The question for SrF2 (fluorite) is which biaxial strain in the (110) plane puts its volume per atom at 16.02 Å³, allowing 0.04 Å³ either way. We find out with PBE+D3(BJ)+SOC calculations in SIESTA. The settings available for the runs were -2, -1, 0, +1 and +2 %, and no others.

Our first run is at +1 %, and it comes out at 16.38 Å³.

The value so far is too high. Since stretching a crystal usually gives it more volume, the next setting should lie on the side that corrects this, so we try -1 %, which gives 16.01 Å³.

With this result inside the tolerance, we can stop the search.